The question is which of 14 crystals of four elements has a Debye temperature of 542 K, within 10 K. I calculated candidates one at a time using PET-OMAD-S in UPET 0.3.1. The volume per atom of each candidate is already known from earlier calculations, and I list it in the table below.

| candidate | volume per atom (Å³) |
|---|---|
| ZrTaWC3 (P3m1) | 11.2 |
| AlGa2InP4 (I-42m) | 21.4 |
| GaIn2AsP2 (Cc) | 24.4 |
| Zn2BeSeS2 (P3m1) | 18.5 |
| Ti2TaNbSi4 (Pmmm) | 15.0 |
| Ga5InSb2As4 (Pm) | 25.5 |
| Si4Ge6SnPb (Pm) | 23.8 |
| La3Lu4ScS12 (Pm) | 22.9 |
| AlGa2SbAs2 (Pmn2_1) | 24.6 |
| YScIn2N4 (C2/m) | 12.6 |
| SrGeTeS6 (P-31c) | 24.4 |
| Hf4Si3GeS4 (I-42m) | 16.4 |
| Ta2WCN2 (Pm) | 11.2 |
| HfTi2MoSi8 (Pm) | 14.3 |

The choice follows a trend seen earlier among crystals of four elements, where a larger volume per atom mostly goes with a lower Debye temperature. The first candidate is Ga5InSb2As4, and its Debye temperature comes out as 262 K. Too low. I moved to ZrTaWC3, whose volume per atom is smaller at 11.2 Å³, and got 541 K. That is close enough to 542 K, so the search ends with this crystal.